**Biaxial strain in the (10-10) plane required for a target volume per atom in ZnGaTlO4 (R3m)**

This record addresses the following question: at which biaxial strain in the (10-10) plane does the volume per atom of ZnGaTlO4 (R3m) reach 12.50 Å³, within 0.01 Å³? The answer is determined by calculations with PBEsol in VASP. The search is restricted to the computed settings, namely 0, +0.75, +1.5 and +2.25 %.

The search begins at 0 %, where the result is 12.27 Å³. As stretching a crystal usually gives it more volume, and the value obtained so far was too low, the search continued with +1.5 %. The result was 12.42 Å³. A linear estimate from the last two results places the target near +2.30 %. The closest setting, +2.25 %, gives 12.50 Å³. This value lies within the tolerance of the target, and the search stops after three runs.